A target elastic constant C11 among crystals of space group R-3m

So here's the problem: of 9 crystals of space group R-3m, which one has an elastic constant C11 of 432.51 GPa, to within 10.00 GPa? We'll compute the elastic constant C11 one candidate at a time, with GFN1-xTB in tblite.

Each candidate's volume per atom is already known from earlier calculations, and the table shows them.

\begin{tabular}{lr}
\hline
candidate & volume per atom (Å³) \\
\hline
ZrSi5N8 & 9.485 \\
Ti5C2N3 & 9.466 \\
C & 8.606 \\
HfSi5N8 & 9.414 \\
In4AsP3 & 19.837 \\
Cu2ICl & 20.520 \\
Ti4VC5 & 9.426 \\
SiGe & 23.032 \\
ZnPb6Se7 & 25.472 \\
\hline
\end{tabular}

Earlier results for crystals of space group R-3m show that those with a larger volume per atom mostly have a lower elastic constant C11. That gives us a way to choose the next candidate.

Let's begin with Ti4VC5. Its elastic constant C11 is 449.95 GPa. The value is above the target, so we move to ZrSi5N8, with its larger volume per atom of 9.485 Å³. It gives 426.41 GPa. This result falls within the tolerance, which makes this crystal the one being looked for.